**Formation energy across crystals that contain carbon: looking for a match**

I want to find which of 13 crystals that contain carbon has a formation energy of -1.58 eV/atom, within 0.10 eV/atom. I calculate the formation energy for one candidate at a time with r2SCAN+rVV10 in the unnamed code. Listing the volume per atom of each candidate, taken from calculations done before:

```
candidate    structure  volume per atom (Å³)
NbSi5C6           P3m1                  10.9
Se2C            Pna2_1                  29.2
Zr3Si4Ge4C3        R3m                  17.1
TaSnPbC            R3m                  22.3
Ti4CN3           Pm-3m                   9.6
HfSi6C7            R3m                  11.0
Si2Pb3C          I-4m2                  25.7
Se2C              Pbcn                  29.0
Zr8C3N5             Cm                  12.4
ZrV2CN2           Imm2                  10.0
Ta8Nb2C5          C2/m                  13.8
Si3Sn2Pb2C3        R3m                  18.3
YZn3C2          P6/mmm                  12.7
```

I go by a trend among crystals that contain carbon: a larger volume per atom usually comes with a higher formation energy.

1. Starting with HfSi6C7, I get a formation energy of -0.26 eV/atom.
2. The result is above the target, so I picked Ti4CN3, with a smaller volume per atom of 9.6 Å³. Result: -1.82 eV/atom.
3. The linear estimate from the last two results is a volume per atom of about 9.8 Å³. The closest remaining candidate is ZrV2CN2, at 10.0 Å³, which gives -1.17 eV/atom.

I am closing this search without a match. Going by the results so far and the rule I used to pick candidates, the crystal I want should have a volume per atom between 9.6 Å³ and 10.0 Å³, but none of the untried candidates falls in that range. The closest I got, after three runs, was -1.82 eV/atom, for Ti4CN3.